Goal: among 12 crystals that contain mercury, one with a density of 5.07 g/cm³, within 0.20 g/cm³. I run PET-OMAD-S in UPET on the candidates one after the other.

The table below gives the mean atomic mass of each candidate, which I already had.

| candidate | mean atomic mass (u) |
|---|---|
| CdHgTeSe (R3m) | 129.9 |
| MgHgS2 (R3m) | 72.3 |
| Zn2HgSe2S (I-4m2) | 86.9 |
| LuAlHgC2 (P-4m2) | 85.3 |
| Zn2BeHg2Te5 (R3m) | 117.9 |
| HgRhPb4 (I422) | 188.7 |
| Zn4HgTe2Se2S (R3m) | 90.7 |
| Zn7HgTe2Se6 (Amm2) | 86.7 |
| AgHgAsS3 (Cc) | 79.9 |
| Al2HgS4 (I-4) | 54.7 |
| Hg2TeS (P4/mmm) | 140.2 |
| Hg2Ge (antifluorite) | 157.9 |

Previous results for crystals that contain mercury link a higher mean atomic mass with a higher density in most cases, and I choose the next candidate with that in mind.

1. Starting with CdHgTeSe, I get a density of 6.88 g/cm³.
2. Too high. I moved to Zn4HgTe2Se2S, whose mean atomic mass is lower (90.7 u), and got 6.04 g/cm³.
3. Above target. Next candidate: MgHgS2, mean atomic mass 72.3 u, which is lower. It gives 5.03 g/cm³.

This is within tolerance, so the search ends here after three runs.